The question addressed here is what biaxial strain in the (010) plane gives Al2In2SeS3 (Pm) a band gap of 2.03 eV, allowing a deviation of 0.01 eV. It is answered by calculations with G0W0@PBE in VASP. The crystal structures used here had previously been relaxed with PBEsol. Calculations are available only at -1.5, -0.75, 0, +0.75 and +1.5 %.

At +1.5 %, the initial calculation yields 2.13 eV. The value from the first run, taken at an end of the range, was too high. Since the search cannot go further in that direction, it proceeds to +0.75 %, where the value is 2.09 eV. Since the last change was in the correct direction but insufficient, 0 % is tried next and yields 2.06 eV. A straight line through the last two runs reaches the target at about -0.75 %. The nearest available setting, -0.75 %, gives 2.03 eV. As this lies within the tolerance around the target value, 2.03 eV, the search stops here after four runs.